Finding the pressure at which SrTi2SnO6 (P4/mmm) reaches a target lattice parameter c

The lattice parameter c of SrTi2SnO6 (P4/mmm) should come to 7.863 Å, within 0.006 Å. Calculations in the chgnet package with CHGNet 0.3.0 show at which pressure this happens. Runs are possible only at 0, 2, 4 and 8 GPa.

The first run, at 0 GPa, gives 7.899 Å. With the value too high, the search turns to 2 GPa, because pressure usually shortens the lattice parameters. The run gives 7.867 Å. That is within the tolerance. The search ends after two runs.